For VCo2Sn (Heusler), which share of V replaced by Ti gives a mean nearest-neighbour distance of 2.5698 Å within 0.0009 Å? Calculations with PBEsol in VASP 6.6.1 answer this. We can run at 0, 25, 50, 75 and 100 % and at no other setting.

Run 1 at 25 % gives 2.5723 Å. Too high, and one point cannot show the trend. Second run at 75 %: 2.5810 Å.

A straight line through the last two runs reaches the target at about 11 %. The nearest available setting is 0 %. It gives 2.5701 Å. The run at 0 % gives 2.5701 Å. This is within tolerance. Done in three runs.